Calculations with PBEsol in VASP 6.6.1 are used to identify which of 12 crystals that contain beryllium reaches an elastic constant C33 of 180.2 GPa, within 8.0 GPa, by taking the candidates one at a time. The mean nearest-neighbour distance of every candidate is already known from earlier calculations, as the following table shows.

| candidate | structure | mean nearest-neighbour distance (Å) |
|---|---|---|
| TaBeSi | P6_3/mmc | 2.2965 |
| LiBeSb | P4/nmm | 2.6347 |
| Zn2BeSe3 | I-4m2 | 2.3453 |
| BeTe | wurtzite | 2.4272 |
| TiBeSi | P6_3/mmc | 2.2923 |
| BeSO4 | I-4 | 1.5007 |
| K4BeP2 | R-3m | 2.7201 |
| Ta2Be | I4/mcm | 2.5092 |
| BeHgS2 | P6_3mc | 2.1951 |
| MgBeCd2Te4 | P3m1 | 2.6636 |
| Y2Be3As4 | P-6m2 | 2.3249 |
| BaBe2As2 | I4/mmm | 2.5284 |

In earlier results for crystals that contain beryllium, a larger mean nearest-neighbour distance has mostly been accompanied by a lower elastic constant C33. We use this trend to decide which of the candidates to examine. The first candidate is Y2Be3As4, and its elastic constant C33 comes out as 106.1 GPa. Since the value lies below the target, we turn to a crystal with a smaller mean nearest-neighbour distance, namely BeHgS2 with 2.1951 Å, and obtain 181.7 GPa. This crystal is therefore the one the search was looking for.